Selecting one of the films that contain oxygen by its band gap

Which of 14 films that contain oxygen has a band gap of 5.1 eV, within 0.2 eV? To answer this, we calculate the band gap of one candidate after another with HSE06 in the unnamed code.

We begin from the values of mean nearest-neighbour distance found in earlier calculations, which are given for each candidate in the table.

```
candidate         crystal structure    film  mean nearest-neighbour distance (Å)
Ca2PtO4(100)                   Pbam   5.7 Å                                 2.06
HfGeO4(101)                  I4_1/a   4.4 Å                                 1.79
Sr2TiO4(100)                 I4/mmm   5.8 Å                                 2.08
ZnMoO4(110)                    P2/c  10.8 Å                                 1.81
Sr3SiO(001)                    Pnma   3.5 Å                                 2.57
YVO4(101)                    I4_1/a  13.7 Å                                 1.79
ZrO2(110)                    P2_1/c   3.6 Å                                 1.98
SrNiO3(10-10)                P6_3mc  18.5 Å                                 1.99
LaZnPO(100)                  P4/nmm   8.0 Å                                 2.33
In2O3(11-20)                   R-3c   8.3 Å                                 2.08
CuWO4(010)                     P2/c  11.0 Å                                 1.84
Pb3O4(100)                     Pbam   6.8 Å                                 2.19
SiO2(101)                  P4_12_12  12.3 Å                                 1.62
Sr2ScBiO6(11-20)                R-3  11.6 Å                                 2.11
```

Earlier results for films that contain oxygen show that those with a larger mean nearest-neighbour distance mostly have a smaller band gap. This guides the choice of the next candidate.

1. The search starts at CuWO4(010), whose calculated band gap is 2.8 eV.
2. The value lies below the target, which points to a crystal with a smaller mean nearest-neighbour distance. For SiO2(101), with 1.62 Å, the result is 7.3 eV.
3. This is too high, so a crystal with a larger mean nearest-neighbour distance is taken next: ZnMoO4(110), with a mean nearest-neighbour distance of 1.81 Å. It gives 3.9 eV.
4. This is too low, so a crystal with a smaller mean nearest-neighbour distance is taken next: HfGeO4(101), with a mean nearest-neighbour distance of 1.79 Å. It gives 5.2 eV.

The value is within the tolerance of the target, and this crystal is the one sought.